**Adjustment of share of Te replaced by Se for a prescribed longitudinal speed of sound of CaTe (rock salt)**

Calculations with PET-MAD-S 1.6 in UPET 0.3.1 were used to determine the share of Te replaced by Se at which the longitudinal speed of sound of CaTe (rock salt) reaches 4.358 km/s, within 0.040 km/s. No settings other than 0, 25, 50, 75 and 100 % were considered in the calculations.

The search is started at 100 %, where 5.094 km/s is obtained. The extreme setting used first gave too high a value. Consequently, only the settings on one side were left to be tried, and the run with 50 % followed, yielding 4.578 km/s. By a linear estimate from the last two runs, the target lies at about 29 %. The run is made at the nearest available setting, 25 %, and gives 4.363 km/s. The target 4.358 km/s is thereby reached within the tolerance, and no further runs were made.